We look for the pressure that brings the lattice parameter a of HfSn3O8 (P-42m) to 5.015 Å, with a tolerance of 0.002 Å. Each run uses PBEsol in the unnamed code. Only the settings 0, 2, 4 and 6 GPa are available for runs.

At 2 GPa, the first calculation yields 5.028 Å.

So far the result is too high. We know that pressure usually shortens the lattice parameters. This tells us which side to search, and the next run uses 4 GPa, which gives 5.016 Å. This lies within the tolerance, so the search stops.